## The biaxial strain in the (0001) plane at which AlAgPt3O8 (R3m) reaches a target in-plane stress

Using MACE-MPA-0+D3(BJ) in MACE, we look for the biaxial strain in the (0001) plane at which the in-plane stress of AlAgPt3O8 (R3m) comes to 2.420 GPa, with a tolerance of 0.500 GPa. Our runs are limited to the settings -2, -1, +1 and +2 %.

At −1 %, our first run yields −2.769 GPa.

The current value is too low, and more stretching needs more tensile stress. The next setting is therefore +2 %. It returns 5.105 GPa.

A straight line through the last two runs reaches the target at about +1.0 %. The nearest available setting is +1 %, which gives 2.622 GPa.

This meets the target of 2.420 GPa within the tolerance, and the search finishes after three runs.